## Finding the strain along [11-20] under uniaxial stress that gives Ti4AlN3 (P6_3/mmc) the wanted uniaxial stress

We look for the strain along [11-20] under uniaxial stress that gives Ti4AlN3 (P6_3/mmc) a uniaxial stress of 8.4 GPa, within 0.8 GPa, using PBE calculations in VASP. Runs can only be set up at the following settings: -2.4, -1.2, +1.2 and +2.4 %.

At −1.2 %, the first run gives −4.1 GPa. So far the result is too low, and it is known that more stretching needs more tensile stress. The search therefore continues with +2.4 % and obtains 8.0 GPa. With this, the result is within the tolerance and we stop after two runs.